The task is to find which of 8 crystals that contain palladium has a maximum atomic spin moment of 0.8 μB, within 0.1 μB. We shall calculate the maximum atomic spin moment with PBE in PySCF 2.15.1, taking one candidate after another. A separate method, PBEsol, was used to relax the crystal structures before these calculations were run. Earlier calculations provide the following values of the density of states near the Fermi level for the candidates.

| candidate | DOS within 0.2 eV of the Fermi level (states/eV per atom) |
|---|---|
| Co2Pd (P-6m2) | 0.926 |
| FeCoPd2 (Heusler) | 1.259 |
| Fe2Pd (P-6m2) | 1.059 |
| FePd2Pt (Heusler) | 0.787 |
| Ni2Pd (P-6m2) | 1.932 |
| Fe3PdN (Pm-3m) | 0.757 |
| Fe2Pd3Pt3 (P4mm) | 0.900 |
| MnFeNiPd (P4mm) | 0.626 |

Among crystals that contain palladium, a higher density of states near the Fermi level has mostly gone with a smaller maximum atomic spin moment in earlier results, and this helps us decide what to try next.

First, Fe2Pd: the calculation gives 2.9 μB. The result is above the target, so the next candidate should have a higher density of states near the Fermi level. We choose Ni2Pd, with 1.932 states/eV per atom, and get 0.8 μB. Ni2Pd meets the target with 0.8 μB.